Pressure as a control parameter for the change in volume per atom of TaAgRu2 (Heusler)

The aim here is to find the pressure at which the change in volume per atom of TaAgRu2 (Heusler) equals −6.50 % to within 0.30 %. The calculations use PBE as implemented in SIESTA 5.4.2. Calculations are available only at 5, 10, 15 and 20 GPa.

At 10 GPa, the starting point, the value is −4.01 %. The value exceeds the target, but one run alone does not reveal the direction to go. A second run at 20 GPa gives −7.12 %. The target lies between the results at 10 GPa and 20 GPa, so the next run is made at 15 GPa, which lies between them. It gives −5.62 %. The neighbouring settings 15 GPa and 20 GPa give results on either side of −6.50 %, both outside the tolerance. No setting in the search satisfies it. The best available is 20 GPa, with −7.12 %, while a linear estimate puts the target at about 17.9 GPa.